HSE06@PBE calculations in GPAW 26.7.0 are run on 11 films that contain oxygen, one at a time, until one shows an ionisation energy of 7.612 eV within 0.100 eV. All structures were taken from an earlier relaxation with PBEsol.

The table lists the band gap of each candidate, taken from earlier calculations.

```
candidate         crystal structure                    film  band gap (eV)
AlGaO3(100)                    C2/m                  11.7 Å          4.985
Ta3In3Se4O8(001)                  –  8 Å, Se at the surface          1.167
Bi2SeO2(101)                 I4/mmm                   3.7 Å          2.434
Bi2O3(001)                     Pccn                   5.6 Å          2.534
CaMoO4(001)                       –   8 Å, O at the surface          5.222
Sn2PbO3(010)                 P2_1/m                   3.9 Å          2.287
SnSO(001)                     P2_13                  11.5 Å          1.977
GeO2(001)                  P4_12_12                   9.0 Å          3.795
Nb2SeCO2(100)                  P2_1                  16.3 Å          1.308
InHO2(100)                   Pmn2_1                   8.2 Å          3.187
Pt2GeCO2(010)                    Pc                  10.8 Å          0.942
```

In earlier results on films that contain oxygen, the ionisation energy was mostly higher for those with a larger band gap. This trend guides the choice.

We begin with Sn2PbO3(010). Its ionisation energy comes out as 5.442 eV. To raise the value, the next choice has a larger band gap: AlGaO3(100), with 4.985 eV, giving 8.164 eV. The result lies above the target. A crystal with a smaller band gap comes next, GeO2(001) (3.795 eV), and gives 9.432 eV. GeO2(001) goes against the rule of thumb, since its result lies further from the target. The band gap alone does not decide the outcome. Since the value exceeds the target, we pick Bi2SeO2(101), with a smaller band gap of 2.434 eV. Its result is 5.607 eV. A straight line through the last two results puts the target at a band gap of about 3.147 eV. Of the remaining candidates, InHO2(100) comes nearest (3.187 eV) and gives 7.547 eV. That matches the target of 7.612 eV, and the search among the crystals stops here.